The task is to find the strain along [0001] under uniaxial stress at which LiAgCl2 (R-3m) has a uniaxial stress of 0.19 GPa, within 0.04 GPa, using MACE-MPA-0+D3(BJ) calculations in MACE. Here the choice is restricted: a run can be set up at -1, -0.5, +0.5 and +1 %, but nowhere else.

Starting at +1 %, the calculation gives 0.40 GPa. It is well established that more stretching needs more tensile stress. Given that the current value is too high, -0.5 % is the natural next choice, and it yields -0.20 GPa. By a linear estimate from the last two runs, the target lies near +0.47 %. The run at +0.5 %, the nearest setting available, gives 0.20 GPa. That is within the tolerance, so the search ends after three runs.